We look for the strain along [100] under uniaxial stress that brings the mean nearest-neighbour distance of MgZn2HgTe4 (P-4m2) to 2.7267 Å, with a tolerance of 0.0005 Å, using PBE calculations in the unnamed code. The set of available settings is limited to -2.25, -1.5, -0.75 and 0 %.

Starting at 0 %, we obtain 2.7301 Å. At this stage the value is too high. We know that stretching a crystal usually moves its atoms apart, so we move to -1.5 % and obtain 2.7232 Å. From a straight line through the two most recent points, the target lies near -0.74 %. At -0.75 %, the nearest available setting, the result is 2.7267 Å. The target of 2.7267 Å is met within the tolerance, and the search ends here.